This section determines the biaxial strain in the (110) plane that brings the minimum direct gap of KI (CsCl type) to 3.30 eV, to within 0.01 eV, using LDA as implemented in Elk. All structures had first been relaxed using PBEsol, and these calculations start from the relaxed geometries. Calculations are available only at the settings 0, +0.8, +1.6 and +2.4 %.

The search begins at 0 %, where the result is 3.48 eV.

First run: extreme setting, value too high. Only the settings on one side remain, so +0.8 % comes next. Result: 3.42 eV.

A straight line through the last two runs reaches the target at about +2.40 %. The nearest available setting is +2.4 %, which gives 3.30 eV.

This is close enough to the target of 3.30 eV, and the search stops.